## Finding the biaxial strain in the (001) plane at which Ba2SnO4 (I4/mmm) reaches a target minimum direct gap

At which biaxial strain in the (001) plane does the minimum direct gap of Ba2SnO4 (I4/mmm) reach 3.06 eV, within 0.01 eV? We answer this with PBEsol calculations in VASP. We can only run the calculation at -1.6, -0.8, 0, +0.8 and +1.6 %. No other settings are available.

At 0 %, the first run gives 3.15 eV. Too high. With only one point, the direction is unclear. A run at -1.6 % gives 3.25 eV.

We draw a straight line through the last two results. It meets the target near +1.44 %. We run at +1.6 %, the closest setting, and get 3.06 eV. The value matches 3.06 eV within the tolerance, and no further run is needed.

The runs are summed up in the table that follows. They appear in the order in which they were made.

| strain (%) | minimum direct gap (eV) |
|---|---|
| 0 | 3.15 |
| -1.6 | 3.25 |
| 1.6 | 3.06 |